Target: a band gap of 10.066 eV ± 0.009 eV for LiF (rock salt), by adjusting the biaxial strain in the (001) plane. Calculations: r2SCAN, GPAW 26.7.0. Runs are restricted to -0.5, 0, +0.5 and +1 %, and no other settings can be requested.

The search begins at 0 %, with a result of 10.014 eV. The value is too low. With a single point the direction is unclear, so we try −0.5 %, which gives 10.064 eV. That is close enough to the target of 10.066 eV, and no further runs are needed.